For AlInO3 (R3m), we search for the biaxial strain in the (11-20) plane that gives a minimum direct gap of 2.470 eV within 0.008 eV. The runs use PBEsol in GPAW. Calculations are available only at -3, -2, -1 and 0 %.

A first run at −3 % yields 2.571 eV. The search began at an end of the available settings. That result exceeds the target. The next candidate is −2 %, on the only side left. It yields 2.524 eV. A straight line through the last two points meets the target near −0.9 %. We take −1 %, the nearest setting, which gives 2.472 eV. The result lies within the tolerance. The search ends after three runs.